We wish to identify which of 10 crystals that contain calcium comes within 0.400 Å³ of a volume per atom of 13.068 Å³. Each candidate is calculated separately in MACE with MACE-MPA-0. We already know the mean atomic mass of all candidates. It is listed below.

```
candidate    structure  mean atomic mass (u)
Ca2ScTaO6       P4/mmm                 40.21
Ca4ZnO5           I4/m                 30.57
Ca5S4O          I4/mmm                 34.46
BaCaZr2O6         Imm2                 45.59
CaZn2           P6/mmm                 56.95
CaRu2Ge2        I4/mmm                 77.50
Ca3Cu3SbAsP        P-6                 59.84
CaNiO2            R-3m                 32.69
SrCaPI            Pmm2                 71.39
CaCuS2          P4/mmm                 41.94
```

To choose among the candidates, we can draw on earlier results for crystals that contain calcium. In these, crystals with a higher mean atomic mass mostly have a larger volume per atom. A first calculation is made for BaCaZr2O6. The result is 14.495 Å³. The result exceeds the target. Following the rule of thumb, we move to a lower mean atomic mass and calculate CaCuS2, whose mean atomic mass is 41.94 u. The result is 20.295 Å³. This is a step in the wrong direction, although the rule of thumb suggested otherwise. The mean atomic mass is clearly not all that counts, as the case of CaCuS2 shows. We are above the target, so we look for a lower mean atomic mass. The choice falls on Ca4ZnO5, with 30.57 u, which gives 13.301 Å³. This crystal meets the target within the tolerance, which concludes the search.